# Finding the thickness of a film with (001) faces that gives LiAlO2 (P4_12_12) a chosen mean nearest-neighbour distance

Task: find the thickness of a film with (001) faces that gives LiAlO2 (P4_12_12) a mean nearest-neighbour distance of 1.7656 Å, within 0.0020 Å. The answer comes from PET-OMAD-S calculations done in UPET. Runs can only be done at 4.7, 6.3, 7.8 and 9.4 Å.

A first run at 7.8 Å gives 1.7587 Å. That is too low. One run does not show which way to go, so a second run is made at 9.4 Å. It gives 1.7669 Å. That lies within the tolerance around the target of 1.7656 Å. The search stops here.